We seek, among 13 crystals of two elements, one with a density of 2.4 g/cm³ (tolerance 0.2 g/cm³). Candidates are calculated one by one with PBEsol in Quantum ESPRESSO. The table gives the known mean atomic mass of each candidate.

| candidate | mean atomic mass (u) |
|---|---|
| LiNb (CsCl type) | 50 |
| GeSn (P-6m2) | 96 |
| HfAl (WC type) | 103 |
| Rb2Te (antifluorite) | 100 |
| LaTl (CsCl type) | 172 |
| Si2Sn (P-3m1) | 58 |
| Si7C (Cm) | 26 |
| Zr3N4 (Fd-3m) | 47 |
| Ge5Sn (I-4m2) | 80 |
| VP2 (P6/mmm) | 38 |
| PdS (NiAs type) | 69 |
| BeAu2 (I4/mmm) | 134 |
| YP (rock salt) | 60 |

For crystals of two elements, earlier results show the density is mostly higher where the mean atomic mass is higher. That points the way.

The first candidate is GeSn. Its density comes out at 5.6 g/cm³.

The value is too high. Moving to a lower mean atomic mass, Si2Sn (58 u) gives 4.1 g/cm³.

Too high. We therefore take Zr3N4, whose mean atomic mass is lower (47 u), and obtain 5.8 g/cm³.

Against expectation, Zr3N4 moved away from the target. The mean atomic mass is therefore not decisive on its own. The search continues. Since the value exceeds the target, we choose a lower mean atomic mass: Si7C (26 u), which gives 2.5 g/cm³.

That matches the target within the tolerance, and the search is complete after four runs.